**A target density among crystals of space group R-3m**

Here are 12 crystals of space group R-3m. We want one whose density comes to 6.027 g/cm³, within 0.300 g/cm³. Candidates are calculated one after another with optB86b-vdW in VASP. We already know the mean atomic mass of all candidates. Here it is:

```
candidate  mean atomic mass (u)
Bi2Te2S                  141.04
InSb                     118.29
Bi3SbTe6                 151.43
V2GaC                     45.90
Ir4SiGe                  144.93
Bi3SbS6                   94.11
NaHF2                     15.50
ZrSiO4                    30.55
AgRu                     104.47
GeSnSe2                   87.32
Bi3SbSe6                 122.25
RhRu                     101.99
```

Among crystals of space group R-3m, a higher mean atomic mass usually goes with a higher density. The search uses this as a guide.

Starting with NaHF2, we get 2.167 g/cm³. That is too low, so the next candidate should have a higher mean atomic mass. The choice is GeSnSe2, whose mean atomic mass is 87.32 u. It gives 5.857 g/cm³. That makes this crystal the answer. It took two runs to find it.